The question was which strain along [1-100] under uniaxial stress brings the density of Ni (hcp) to 8.97 g/cm³, give or take 0.01 g/cm³. I answered it with MACE-MPA-0 runs in MACE. The calculations can only be done at -1.6, -0.8, 0, +0.8 and +1.6 %, so those are the values to pick from.

I started at 0 %. That gave 8.94 g/cm³.

The value so far is too low. We know that stretching a crystal usually lowers its density. So I tried -0.8 % next. It gives 8.97 g/cm³.

This lies within the tolerance of the target. The search took two runs.